This search looks for the biaxial strain in the (001) plane that gives PbO (P4/nmm) a band gap of 1.35 eV, within 0.01 eV. Each run is a calculation with rev-vdW-DF2 in VASP. The calculations could be run only at 0, +0.75, +1.5 and +2.25 %.

At 0 %, the first calculation yields 1.31 eV.

The first run sat at one end of the range of settings, and its result came out too low. That leaves settings on one side only. The next run, at +0.75 %, gives 1.35 eV.

That is within the tolerance, so the search ends here.